### Picking a crystal by its volume per atom from crystals that contain titanium

Which of 8 crystals that contain titanium has a volume per atom of 13.068 Å³, within 0.040 Å³? The volume per atom is calculated with PBE+SOC in SIESTA 5.4.2, one candidate at a time.

The mean atomic mass of each candidate is already known:

```
candidate         structure  mean atomic mass (u)
BaTiO3     cubic perovskite                 46.64
SrTiO3                 Amm2                 36.70
BaTiO3                  R3m                 46.64
SrTiO3                  R3m                 36.70
SrTiO3                 P4mm                 36.70
BaTiO3                 Amm2                 46.64
SrTiO3     cubic perovskite                 36.70
BaTiO3                 P4mm                 46.64
```

Guide for the choice: in earlier results for crystals that contain titanium, the volume per atom was mostly larger where the mean atomic mass was higher.

The calculation for SrTiO3 (P4mm), the first candidate, yields 12.286 Å³. Below the target. Next is BaTiO3 (cubic perovskite), whose mean atomic mass is higher at 46.64 u, with a result of 13.051 Å³. The crystal fits the target 13.068 Å³. The search is finished.